To settle which biaxial strain in the (0001) plane yields a band gap of 0.54 eV for Mo2TeSe3 (P3m1), within 0.01 eV, a series of r2SCAN calculations was run in GPAW 26.7.0. The crystal structures used here had previously been brought to equilibrium with PBE+D3(BJ). Because runs can only be performed at -1.5, -0.75, 0, +0.75 and +1.5 %, the question comes down to choosing among these settings.

At 0 %, the opening run comes out at 0.68 eV. This result is above the target, and one run alone cannot show which way the setting should move, so the next run is made at +0.75 %, giving 0.66 eV. The last step went the right way but not far enough, so the next run goes further, to +1.5 %. It gives 0.54 eV. This result is close enough to the target of 0.54 eV, and the search stops.